# Looking for a target transverse speed of sound among crystals that contain chlorine

Take 14 crystals that contain chlorine. We're looking for a transverse speed of sound of 1.292 km/s, to within 0.030 km/s. We compute one candidate at a time, with PET-MAD-S 1.6 in UPET.

Each candidate has a known volume per atom from earlier calculations. They are listed below.

```
candidate,volume per atom (Å³)
CsTlCl2 (P-3m1),37.6
NaCuICl (P4/mmm),23.9
Cu4BrCl3 (P3m1),20.0
Ba4HCl4F3 (I-42m),23.4
Zn3Sb2S2Cl8 (C2/m),24.2
Ba4P2ClF (C2/m),32.9
Cs2NaLaCl6 (Fm-3m),33.1
BaClF (P4/nmm),23.5
Cs2LiLaCl6 (Fm-3m),30.7
CsSrBrCl2 (P4mm),38.9
Cs2Pb2Br3Cl3 (Pmmm),39.2
CsSrBr2Cl (Pm),40.5
Cs2TeICl5 (I4mm),35.4
NaLi5Br2Cl4 (C2/m),19.0
```

For crystals that contain chlorine, a larger volume per atom mostly goes with a lower transverse speed of sound. That is what earlier results show. So it guides our choice. The first run is NaCuICl, and it gives 1.865 km/s. The value is too high, so we move to a larger volume per atom. We take CsTlCl2 (37.6 Å³) and get 1.208 km/s. A linear estimate from the last two results says: volume per atom near 35.8 Å³. The nearest candidate left is Cs2TeICl5, with 35.4 Å³. Result: 1.280 km/s. That matches 1.292 km/s. This is the one. It took three runs.